Matching a target surface energy within films with (11-20) faces

The aim is to identify, among 9 films with (11-20) faces, a crystal with a surface energy of 0.52 J/m² within 0.06 J/m², calculating the surface energy of one candidate after another with PET-OMAD-S in UPET 0.3.1. For each candidate the mean nearest-neighbour distance is already known from earlier calculations, and these values are collected in the following table.

```json
[
  {"candidate": "In3As2P(11-20)", "crystal structure": "P3m1", "film": "4.3 Å", "mean nearest-neighbour distance (Å)": 2.552},
  {"candidate": "AlAs(11-20)", "crystal structure": "wurtzite", "film": "10.0 Å", "mean nearest-neighbour distance (Å)": 2.434},
  {"candidate": "ZrTiC2(11-20)", "crystal structure": "R-3m", "film": "8.0 Å", "mean nearest-neighbour distance (Å)": 2.129},
  {"candidate": "Y2ScGaN4(11-20)", "crystal structure": "R3m", "film": "6.6 Å", "mean nearest-neighbour distance (Å)": 2.078},
  {"candidate": "AlInSbN(11-20)", "crystal structure": "R3m", "film": "5.9 Å", "mean nearest-neighbour distance (Å)": 2.102},
  {"candidate": "VGaC2(11-20)", "crystal structure": "P6_3mc", "film": "6.6 Å", "mean nearest-neighbour distance (Å)": 1.873},
  {"candidate": "GaInAsP(11-20)", "crystal structure": "P3m1", "film": "6.2 Å", "mean nearest-neighbour distance (Å)": 2.408},
  {"candidate": "Pb2SeS(11-20)", "crystal structure": "R-3m", "film": "4.2 Å", "mean nearest-neighbour distance (Å)": 2.732},
  {"candidate": "SiGe4C3(11-20)", "crystal structure": "P3m1", "film": "6.7 Å", "mean nearest-neighbour distance (Å)": 1.927}
]
```

Within films with (11-20) faces, previous results suggest that a larger mean nearest-neighbour distance usually comes with a lower surface energy, so the mean nearest-neighbour distance serves as a guide.

First to be calculated is ZrTiC2(11-20), which comes out at 3.51 J/m². That is too high, so a crystal with a larger mean nearest-neighbour distance is chosen next: Pb2SeS(11-20), whose mean nearest-neighbour distance is 2.732 Å. It gives 0.26 J/m². Since the result lies below the target, the next candidate should have a smaller mean nearest-neighbour distance. The crystal In3As2P(11-20), with 2.552 Å, gives 0.50 J/m². The result lies within the allowed deviation from the target, and this crystal ends the search.